## Search over pressure for a target lattice parameter a of ThFe2 (cubic Laves)

At which pressure does the lattice parameter a of ThFe2 (cubic Laves) reach 7.373 Å, within 0.010 Å? r2SCAN+rVV10 calculations in the unnamed plane-wave code are used to find out. The accessible settings are limited to 0, 3, 6, 9 and 12 GPa.

The search begins at 6 GPa, with a result of 7.305 Å. The search moves to 3 GPa, because the value is too low and pressure usually shortens the lattice parameters. The result there is 7.367 Å. The tolerance is met, and the search concludes.